## Tuning the mean nearest-neighbour distance of Al6Ni (R-3m) through the biaxial strain in the (0001) plane

Sought is the biaxial strain in the (0001) plane at which Al6Ni (R-3m) has a mean nearest-neighbour distance of 2.66 Å (within 0.01 Å). Calculations with PBEsol in SIESTA are used for this. Runs can be performed at the following settings only: -3.6, -2.4, -1.2 and 0 %.

The search is started at −1.2 %, where 2.64 Å results.

Because stretching a crystal usually moves its atoms apart, a value that is too low indicates on which side the next setting should lie. The setting 0 % was taken and yielded 2.66 Å. With 2.66 Å at 0 %, the target is reached. The search took two runs.